Search over biaxial strain in the (0001) plane for a target in-plane stress in AlIn3P4 (R3m)

The question for this part of the work was at what biaxial strain in the (0001) plane the in-plane stress of AlIn3P4 (R3m) comes to 1.14 GPa, within 0.20 GPa. We answered it with GFN1-xTB calculations in tblite 0.8.0. The set of settings we were able to run comprises -2, -1, +1 and +2 % and nothing else.

At −2 %, the first calculation returned −2.61 GPa. Since more stretching needs more tensile stress, and the value found so far was too low, the search shifted to +1 %, where the result was 1.20 GPa. Since this is within the tolerance, the search was complete.